Here we ask which of 10 crystals that contain hafnium comes within 0.200 eV of a band gap of 3.715 eV. Calculations with optB86b-vdW in VASP are run for one candidate after another. For the geometry, we relied on structures that had already been relaxed with PBEsol.

Here is the mean atomic mass of each candidate, known before the search begins.

| candidate | structure | mean atomic mass (u) |
|---|---|---|
| Hf3TiB4 | Cmmm | 78.32 |
| ZrHf3Mo8 | R3m | 116.19 |
| HfO2 | Pca2_1 | 70.16 |
| Zr2HfTiO8 | Pmm2 | 44.73 |
| HfTiPb2O6 | Amm2 | 73.68 |
| HfSi | Cmcm | 103.29 |
| ZrHfCo4Si4 | C2/m | 61.78 |
| ZrHfTi2Si4 | Pmmm | 59.72 |
| HfSi3O8 | R3m | 32.56 |
| ZrHfO4 | Cmmm | 55.62 |

Among crystals that contain hafnium, a higher mean atomic mass usually goes with a smaller band gap, according to earlier results. This helps us decide which candidate to try next. The search opens with HfSi, whose calculated band gap is 0.000 eV. The value lies below the target, so we turn to ZrHfO4, whose mean atomic mass of 55.62 u is lower. It comes out at 3.749 eV. That makes this crystal the one we wanted, and the search is done.